We searched for the share of Ti replaced by Zr that brings the lattice parameter b of Ti3VC2N2 (R-3m) to 3.01 Å within 0.01 Å, calculating each setting with MACE-MPA-0 in MACE. Calculations are available only at 0, 33.3, 50, 83.3 and 100 %, so the answer is limited to these settings.

A first calculation at 50 % yields 3.14 Å. Since the value is too high and one run cannot tell which way to go, we checked 0 % as well and found 3.01 Å. The target, 3.01 Å, is thus reached within the tolerance after two runs, and the search ends.